# Search over biaxial strain in the (001) plane for a specified mean nearest-neighbour distance of VWC2 (Pmm2)

This entry records a search for the biaxial strain in the (001) plane at which VWC2 (Pmm2) has a mean nearest-neighbour distance of 2.155 Å, to within 0.001 Å. All runs use MACE-MPA-0 in MACE. It should be recorded that runs were possible at 0, +1, +2 and +3 % and at no other settings.

The initial run at 0 % returned 2.145 Å.

Given that stretching a crystal usually moves its atoms apart, a value that is too low indicates on which side the next setting should lie. Accordingly, +2 % was chosen and gave 2.163 Å.

A linear estimate from the last two results places the target near +1.1 %. The run at +1 %, the closest setting available, gave 2.155 Å.

The result agrees with the target of 2.155 Å within the tolerance, so no further runs are needed. The search took three runs.